The question is at which share of P replaced by As the density of Zn3Sn2PbP6 (P-4m2) reaches 5.19 g/cm³, within 0.03 g/cm³. We answer it with PBE calculations in VASP 6.6.1. The runs can only be carried out at the following settings: 0, 33.3, 50, 83.3 and 100 %.

We begin with 33.3 %, which yields 5.13 g/cm³.

Too low. To learn the direction, we make a second run at 50 %, which yields 5.27 g/cm³.

No available setting meets the tolerance. The target of 5.19 g/cm³ falls between the results for the neighbouring settings 33.3 % and 50 %, yet both miss it by too much. Closest is 33.3 %, which gave 5.13 g/cm³. Interpolating linearly between the two results, the target would be reached at about 40 %.